Question: which of 8 crystals that contain zinc has a band gap of 4.492 eV, within 0.090 eV? The band gap is calculated for one candidate at a time, with PBE0@PBE in GPAW 26.7.0. All calculations start from structures relaxed with PBE.

Known mean atomic masses of the candidates:

```
candidate  structure  mean atomic mass (u)
ZnSiO3          C2/m                  28.3
MgZnCdO3          Cm                  41.7
MgZnS2        Pmc2_1                  38.5
ZnIn2O4       spinel                  51.3
Zn4TeS3         Amm2                  60.7
ZnCd2SeS2       P3m1                  72.2
MgZnIn4O8      F-43m                  48.4
MgZnO2          C2/c                  30.4
```

Among crystals that contain zinc, a higher mean atomic mass mostly goes with a smaller band gap, according to earlier results. The choice follows this.

1. For MgZnIn4O8, taken first, the band gap is 3.652 eV.
2. The result is below target. Next comes MgZnCdO3, whose mean atomic mass is lower at 41.7 u, and it gives 3.108 eV.
3. MgZnCdO3 does not fit the trend and moves the value away from the target. The mean atomic mass cannot be the whole story. To bring the value up, ZnSiO3 is chosen (mean atomic mass 28.3 u, lower). Result: 5.324 eV.
4. Drawing a straight line through the two latest points gives a mean atomic mass of roughly 33.3 u. MgZnO2, with 30.4 u, is nearest and yields 4.538 eV.

Match found. The search ends with this crystal.